# Locating the pressure at which MgS (rock salt) reaches the wanted minimum direct gap

At which pressure does the minimum direct gap of MgS (rock salt) come to 4.34 eV, within 0.04 eV? We answer this with PBE+D3(BJ) runs in the unnamed code. The only settings we can calculate are -2, -1, 0, 0.3, 0.7, 1.5, 3, 5, 7.5 and 10 GPa.

At 0 GPa the calculation returns 3.95 eV. The result lies below the target. To find out which way to go, we run at 1.5 GPa and get 4.09 eV.

From the last two runs a straight line gives roughly 4.18 GPa. We take 5 GPa as the nearest setting. Result: 4.41 eV. Since the results at 1.5 GPa and 5 GPa bracket the target, we try 3 GPa, which lies in between, and get 4.23 eV. The available settings offer no match. 3 GPa and 5 GPa are neighbours whose results enclose 4.34 eV, and both miss it by more than the tolerance. The nearest is 5 GPa, which gives 4.41 eV, and a straight line between the results crosses the target near 4.22 GPa.